Using LDA in SIESTA 5.4.2, we calculate the minimum direct gap of 17 crystals that contain scandium one at a time until we find one at 4.3 eV, within 0.2 eV.

Below are the values of formation energy for all candidates, as obtained in earlier calculations.

| candidate | structure | formation energy (eV/atom) |
|---|---|---|
| ScPbSe2I | I-4m2 | -1.0214 |
| Y2ScInN4 | P2/m | -1.8215 |
| LiScCo4Se8 | F-43m | -0.4939 |
| YScO3 | R-3 | -4.0134 |
| Sc3Zn2InO8 | R-3m | -2.9771 |
| ScTaPb2O6 | P4/mmm | -2.7752 |
| Sc2InN3 | Immm | -1.7460 |
| ScGaN2 | P-4m2 | -1.4931 |
| Sc3AlB2N6 | Cm | -1.5959 |
| Sc2Ga2InN5 | R3m | -1.2655 |
| Sc3Al2InN6 | P3m1 | -1.6768 |
| ScAlO3 | I4/mcm | -3.7085 |
| ScAlN2 | R-3m | -2.1679 |
| ScAgSeS | Cc | -1.0795 |
| Ba3Sc2O5F2 | I4/mmm | -3.8851 |
| Sc2Ge2O7 | C2/m | -2.8407 |
| ScAlN2 | P4/mmm | -2.0352 |

Earlier results for crystals that contain scandium show that those with a higher formation energy mostly have a smaller minimum direct gap. We use this to guide the choice of candidates.

For the first candidate, YScO3, the result is 4.6 eV.

The target lies lower, so we went to a crystal with a higher formation energy: Ba3Sc2O5F2, at -3.8851 eV/atom, which gives 4.2 eV.

This is within the tolerance, so this crystal is the one sought.